The hunt for a set formation energy among crystals that contain barium

The search here runs through 9 crystals that contain barium, looking for a formation energy of -0.5672 eV/atom within 0.0900 eV/atom. Each candidate is calculated in turn with PBE, using Quantum ESPRESSO 7.5.

Previous calculations supply the volume per atom for all of the candidates, collected here.

| candidate | structure | volume per atom (Å³) |
|---|---|---|
| BaMgTeO | R3m | 25.74 |
| BaZrSe3 | P6_3/mmc | 28.97 |
| BaSrHfTiO6 | F-43m | 13.58 |
| KBaI3 | R-3 | 53.95 |
| BaCaAs | I4/mmm | 32.51 |
| BaPbP | P-6m2 | 32.72 |
| Ba4HfO6 | R-3c | 18.81 |
| Ba3Ti2TaO9 | P4/mmm | 13.49 |
| Ba3PbS2O10 | Cm | 18.26 |

For crystals that contain barium, earlier calculations suggest that the formation energy is mostly higher when the volume per atom is larger. The choice of candidates follows that trend.

The first candidate is Ba3Ti2TaO9, and its formation energy comes out as -3.0478 eV/atom. Below the target, then. Next in line is BaPbP, chosen for its larger volume per atom of 32.72 Å³, and it gives -0.5425 eV/atom. This is the crystal the search was looking for, found after two runs.